This section describes how I searched 13 crystals that contain copper for a Fermi velocity of 3.825 ×10⁵ m/s (within 0.300 ×10⁵ m/s), computing the Fermi velocity for each candidate in turn with PBEsol in VASP 6.6.1. For reference, the candidates and their volume per atom, known from earlier calculations, are:

```
candidate  structure  volume per atom (Å³)
Al2CdCu        P-3m1                18.111
Co2NiCu         P3m1                10.595
CaCuSO          Pmmm                16.012
Cu2Au         I4/mmm                13.286
Al2CuAg        P-3m1                16.595
AlCoCuIr       F-43m                12.239
TiTaCu2         Pmmm                14.110
FeCuTeSe         R3m                17.527
ZrAlCu2      Heusler                14.718
CuBi            R-3m                21.047
CoCuPt          P3m1                12.592
Mn2NiCu          R3m                10.589
CoCu            C2/m                10.859
```

I picked the next candidate using a trend seen in earlier results for crystals that contain copper, where those with a larger volume per atom mostly also have a higher Fermi velocity. Starting with CuBi, I obtain 11.982 ×10⁵ m/s. Since the result exceeds the target, the next candidate has a smaller volume per atom. I took TiTaCu2 (14.110 Å³) and obtained 4.012 ×10⁵ m/s. With this result, the crystal meets the target value 3.825 ×10⁵ m/s, and no further candidates were needed.